### Which pressure brings Li2HfPbSe4 (Pmm2) to the target density?

We want the pressure that brings the density of Li2HfPbSe4 (Pmm2) to 6.821 g/cm³, allowing 0.020 g/cm³ either way. Calculations with WC in GPAW settle this. The settings we can compute are limited to 0, 1, 2 and 3 GPa.

We start at 0 GPa, which gives 6.480 g/cm³.

So far the result is too low. We know that pressure raises the density, and that points the search toward 2 GPa. The run with 2 GPa gave 6.819 g/cm³.

That is within the tolerance, so the search stops here.